For ZnIn4CdO8 (F-43m), the question was at which biaxial strain in the (110) plane its volume per atom would equal 13.286 Å³, within 0.030 Å³. It was answered with PBEsol calculations run in Quantum ESPRESSO 7.5. Only -1, 0, +1 and +2 % were available as settings for the runs.

The starting point was 0 %, where the value came out as 13.235 Å³. At this point the result was too low. It is known that stretching a crystal usually gives it more volume, so the search moved to +1 %. This gave 13.380 Å³. No setting met the target. The target of 13.286 Å³ lay between the results for the neighbouring settings 0 % and +1 %, but neither result was within the tolerance. The closest was 0 %, with 13.235 Å³. A straight line between the two results reaches the target at about +0.4 %.